For Cd3TeO6 (P2_1/c), the biaxial strain in the (001) plane yielding a mean nearest-neighbour distance of 2.0426 Å to within 0.0010 Å is sought. PET-MAD-S 1.6 calculations with UPET 0.3.1 are used for this purpose. The accessible settings were limited to -1, 0, +1 and +2 %, and no intermediate values were considered.

The first run, at +1 %, gives 2.0386 Å. The current value was too low. Given that stretching a crystal usually moves its atoms apart, a run at +2 % was carried out, and 2.0456 Å was found. No setting meets the tolerance. The neighbouring settings +1 % and +2 % give results either side of the target of 2.0426 Å, but neither lies close enough. The nearer is +2 %, with 2.0456 Å, and a straight line between the two results reaches 2.0426 Å at about +1.6 %.